Aim: the strain along [111] under uniaxial stress that brings the mean nearest-neighbour distance of AlN (rock salt) to 2.0390 Å, within 0.0009 Å. Method: PBEsol in GPAW. The set of settings I can compute is fixed to -1, 0, +1 and +2 %, and no other setting can be checked.

Run 1 is at 0 %. It gives 2.0274 Å. So far the value is too low. It is known that stretching a crystal usually moves its atoms apart. I therefore choose +2 % as the next setting and obtain 2.0392 Å. That meets the target of 2.0390 Å within the tolerance, and the search ends after two runs.